Here I look among 11 crystals of three elements for one with a band gap of 5.1 eV within 0.2 eV, calculating each candidate in turn with MS2 in GPAW. I took the crystal structures from earlier relaxations with PBE. Known in advance is the mean atomic mass of each candidate, as follows.

| candidate | mean atomic mass (u) |
|---|---|
| RbNa3F4 (Imma) | 28.80 |
| MgSiO3 (R32) | 20.08 |
| AlGa2P3 (R3) | 43.23 |
| Ga2SbP (P3m1) | 73.05 |
| Ti2PBr (P-6m2) | 51.65 |
| Ga4AsP3 (Amm2) | 55.84 |
| SrRuO3 (cubic perovskite) | 47.34 |
| Li6Br3N (Fm-3m) | 29.54 |
| LaPd2Si2 (I4/mmm) | 81.58 |
| Ti2AlRh (P4/mmm) | 56.41 |
| In4B3P7 (Cm) | 50.61 |

I choose using a trend from earlier results for crystals of three elements: where the mean atomic mass is higher, the band gap is mostly smaller.

I begin with SrRuO3 and get a band gap of 0.0 eV. To bring the value up I need a lower mean atomic mass, so I calculate MgSiO3 (20.08 u) and find 5.4 eV. I draw a straight line through the last two results. It meets the target at a mean atomic mass near 21.59 u, so I take RbNa3F4, with 28.80 u, and get 5.1 eV. This crystal is the answer, and I need no further candidates.